## Target band gap on the k-point mesh in crystals of space group Pnma

Which of 12 crystals of space group Pnma has a band gap on the k-point mesh of 1.89 eV within 0.10 eV? Candidates calculated in turn with PBE+U using VASP 6.6.1. Zero stands for any gap under 0.1 eV.

From earlier calculations, volume per atom is already available for each candidate:

```
candidate,volume per atom (Å³)
Mn2TlO4,13.6
BeFe2O4,9.7
GdSO4F,14.1
TbNiO3,11.0
EuGaNi2,17.9
EuZnAl,23.5
GdCoSn,20.6
HoVO3,11.6
LiEuRh,21.1
NiAgPO4,11.4
CsCrSiO4,18.6
CaCr2O4,10.7
```

Among crystals of space group Pnma, those with a larger volume per atom have mostly had a smaller band gap on the k-point mesh in earlier results, so the search uses volume per atom as a guide.

Began with EuGaNi2, which gives 0.00 eV.

To bring the result up, Mn2TlO4 is calculated next, with a smaller volume per atom of 13.6 Å³. It gives 0.34 eV.

This is too low, so the next candidate has a smaller volume per atom: BeFe2O4, with 9.7 Å³. It gives 2.02 eV.

Estimate by straight line: volume per atom ≈ 10.0 Å³. Next CaCr2O4 (10.7 Å³): 2.78 eV.

Against the heuristic: CaCr2O4 is further from the target. Volume per atom is not all that counts. Continuing. Being too high, this result points to a crystal with a larger volume per atom. The choice falls on HoVO3 (11.6 Å³), which yields 1.93 eV.

Accepted as the crystal looked for. Total: five runs.